I want to know at what pressure the reflectance at 589 nm of Ge3PbTe4 (R3m) comes to 57.29 %, within 0.50 %, and I determine this from r2SCAN calculations run in VASP. Only the following settings can be run: 0, 1, 2 and 3 GPa.

Starting point: 0 GPa, with a result of 53.90 %. I began at one end of the available settings. The value was too low, so the only settings left to try were on one side, and I continued with 2 GPa. It gave 60.16 %. The straight line through the last two results meets the target at about 1.1 GPa. At 1 GPa, the closest setting, the result is 57.45 %. The result is within tolerance of the target, so no further runs are needed. Total: three runs.